There are 11 crystals of space group P4/mmm to choose from. We want one whose density of states near the Fermi level is 0.716 states/eV per atom, to within 0.030 states/eV per atom. The density of states near the Fermi level is calculated for each candidate in turn, with Quantum ESPRESSO at the LDA level. We did not relax the structures again here. They had already been relaxed with PBEsol. For all candidates, the mean atomic mass is known in advance:

| candidate | mean atomic mass (u) |
|---|---|
| TaVC2 | 64 |
| Fe2NiPt | 91 |
| Fe6NiPd | 63 |
| Al4Co2NiIr | 60 |
| TaFePb2O6 | 75 |
| NbCrN2 | 43 |
| NiIr | 125 |
| SrMg2Tl | 85 |
| Al2NiRu | 53 |
| Sr2TiNbO6 | 41 |
| KLaNb2O6 | 46 |

We pick candidates using earlier results for crystals of space group P4/mmm. In that group, mean atomic masses and densities of states near the Fermi level mostly rise together. First up is Al2NiRu, with a density of states near the Fermi level of 0.343 states/eV per atom. Since the value is too low, we look for a higher mean atomic mass. SrMg2Tl has 85 u. It gives 0.555 states/eV per atom. The value falls short. Fe2NiPt has a higher mean atomic mass, namely 91 u. We calculate it and get 0.709 states/eV per atom. This is the crystal the search was after. It took three runs to find it.